# Finding the biaxial strain in the (001) plane at which ZrPtSi (half-Heusler) reaches a wanted maximum zone-centre phonon frequency without LO shift

At which biaxial strain in the (001) plane does the maximum zone-centre phonon frequency without LO shift of ZrPtSi (half-Heusler) reach 269.4 cm⁻¹, within 0.8 cm⁻¹? We answer this with PBE calculations in VASP. Runs can be performed at -1.5, -1, -0.5 and 0 %, but not at any intermediate setting.

At 0 %, the first result is 253.8 cm⁻¹. The first run used an end setting of the range and gave a value that is too low, so only settings on one side remain. We therefore continue with -1 %, which gives 264.2 cm⁻¹.

Drawing a straight line through the latest two points puts the target near -1.50 %. At -1.5 %, the closest setting, the result is 269.5 cm⁻¹. That result meets the target of 269.4 cm⁻¹ within the tolerance, and we stop after three runs.